Which strain along [001] under uniaxial stress puts the volume per atom of Ni2Pt2Si3Ge (Pm) at 14.40 Å³, allowing 0.01 Å³ either way? Runs with PBE in CP2K 2026.2 provide the answer. Runs were possible at a fixed set of values, namely 0, +1.2, +2.4 and +3.6 %.

At 0 %, the first calculation yields 14.20 Å³.

The value stands too low at this point. Because stretching a crystal usually gives it more volume, the right move is clear. The search goes to +2.4 %. There it finds 14.33 Å³.

The last two runs define a straight line. It hits the target at roughly +3.7 %. At +3.6 %, the nearest setting, the value is 14.40 Å³.

That counts as a match for 14.40 Å³. The search stops after three runs.